### The shortest interatomic distance of PbSe (rock salt) as a function of biaxial strain in the plane normal to [111]

For PbSe (rock salt), we want the biaxial strain in the plane normal to [111] at which its shortest interatomic distance equals 3.107 Å within 0.005 Å. Runs with r2SCAN in the unnamed code settle this. Only the settings -3.89, -0.79, -0.55, 0, +0.67 and +3.29 % were available for the calculations.

Our first run is at 0 %, and it comes out at 3.089 Å. The value so far is too low. Since stretching a crystal usually moves its atoms apart, the next setting should lie on the side that corrects this, so we try +0.67 %, which gives 3.096 Å. We are closer, but not there yet, so we continue in the same direction to +3.29 %, which gives 3.123 Å. Neither +0.67 % nor +3.29 % brings the result within the tolerance, although the target of 3.107 Å lies between the two, and no setting sits between them. The best we can do is +0.67 %, which gives 3.096 Å. Drawing a straight line between the two results, the target would be reached at about +1.74 %.